**Finding the biaxial strain in the (010) plane at which CoNi2Pd (Pmm2) reaches a target volume per atom**

Goal: find the biaxial strain in the (010) plane that gives CoNi2Pd (Pmm2) a volume per atom of 12.44 Å³, to within 0.04 Å³. Method: PET-OMat-S in UPET. Only -2.4, -1.2, 0, +1.2 and +2.4 % can be used as settings.

We start at +1.2 %. The result is 12.28 Å³.

So far the value is too low. Physics helps here: stretching a crystal usually gives it more volume. The next run therefore uses +2.4 % and gives 12.45 Å³.

Close enough. The search stops after two runs.